Of 14 crystals that contain tin, the aim was to identify one with an effective hole mass of 2.18 mₑ, to within 0.10 mₑ. The effective hole mass was obtained with mBJ in VASP 6.6.1, candidate by candidate. Prior to these calculations, PBEsol had been used to relax the crystal structures.

Values of the band gap for all candidates came from earlier calculations and are shown below.

| candidate | band gap (eV) |
|---|---|
| Mg2SiSnO6 (R3) | 5.4 |
| Zr2NiPtSn2 (R3m) | 0.7 |
| Ba2SnS3 (P-3m1) | 2.2 |
| SnSO (P2_13) | 0.9 |
| SnC2O6 (C2) | 4.6 |
| HfTiSn2O8 (I-42m) | 3.7 |
| SiGeSn6O16 (Immm) | 2.7 |
| SiSn3O8 (C2/m) | 2.8 |
| MgCdSn2O4 (Pm) | 1.4 |
| SiGeSn2O8 (Pmmm) | 2.9 |
| Mg8GeSn3 (Pm-3m) | 0.3 |
| In2Cd3SnO8 (Cm) | 1.8 |
| Si5Ge6Sn (Cm) | 0.9 |
| Mg2CdSnO4 (Imm2) | 2.0 |

Among crystals that contain tin, earlier results had shown that a larger band gap was mostly accompanied by a larger effective hole mass. I used this to choose the next candidate. Starting with Si5Ge6Sn, the effective hole mass was found to be 0.18 mₑ. As the result lay below the target, SiGeSn2O8 was taken next for its larger band gap of 2.9 eV, and it gave 2.15 mₑ. This crystal therefore matched the target of 2.18 mₑ, and the search was complete after two runs.